Target: a uniaxial stress of -0.54 GPa for MgSiN2 (I-42d), to within 0.10 GPa. Variable: strain along [001] under uniaxial stress. Calculations: PBEsol, the unnamed code. Calculations are available only at -1.6, -0.8, +0.8 and +1.6 %.

The first run, at -1.6 %, gives -1.12 GPa. It is known that more stretching needs more tensile stress. As the value so far is too low, the search continued with -0.8 %. The result was -0.57 GPa. This satisfies the tolerance for the target value -0.54 GPa, and the search ends after two runs.